**Candidate search for a given maximum zone-centre phonon frequency without LO shift among crystals of two elements**

Target: a maximum zone-centre phonon frequency without LO shift of 130.1 cm⁻¹, within 10.0 cm⁻¹, among 12 crystals of two elements. Candidates are calculated one at a time with PET-OMat-S in UPET.

For each candidate, the mean nearest-neighbour distance is already available from earlier calculations. Values are listed below.

| candidate | structure | mean nearest-neighbour distance (Å) |
|---|---|---|
| PdS | NiAs type | 2.5416 |
| Ge9Pb | Imm2 | 2.5238 |
| AlAu2 | I4/mmm | 2.7472 |
| NiAg3 | Cmmm | 2.8172 |
| Ga2O3 | P-3m1 | 1.9710 |
| Ta3Cd2 | P4/mbm | 2.7561 |
| NiPd | C2/m | 2.5398 |
| LaS | rock salt | 2.9393 |
| HfAg3 | Cu3Au type | 2.9968 |
| GeO2 | rutile | 1.8987 |
| NiMo | P4/nmm | 2.5596 |
| Si3Sb4 | P-43m | 2.6512 |

Guide for the choice: in earlier results on crystals of two elements, those with a larger mean nearest-neighbour distance mostly had a lower maximum zone-centre phonon frequency without LO shift.

Starting with Ge9Pb, the calculation gives 266.5 cm⁻¹. A candidate with a larger mean nearest-neighbour distance should bring the value down. The next one is Ta3Cd2, whose mean nearest-neighbour distance is 2.7561 Å, and it gives 258.1 cm⁻¹. Above target. LaS, whose mean nearest-neighbour distance is larger at 2.9393 Å, gives 251.3 cm⁻¹. Too high. Next is HfAg3, with the larger mean nearest-neighbour distance of 2.9968 Å, giving 124.0 cm⁻¹. With a target of 130.1 cm⁻¹, this crystal meets the criterion, and no further crystals are needed.